**Exercise: adjusting the biaxial strain in the (0001) plane to set the band gap of Mg3CdTeS3 (P3m1)**

We look for the biaxial strain in the (0001) plane that brings the band gap of Mg3CdTeS3 (P3m1) to 0.807 eV, with a tolerance of 0.010 eV, using PBEsol calculations in VASP 6.6.1. The runs are restricted to -1, 0, +1 and +2 %, and no other settings can be used.

A first run at 0 % yields 0.892 eV.

The value is too high. A second run, at +1 %, is needed to see which direction helps, and it gives 0.967 eV.

A linear estimate from the last two runs puts the target at about -1.1 %. The nearest setting we can use is -1 %, giving 0.811 eV.

This is within the tolerance, so the search stops here.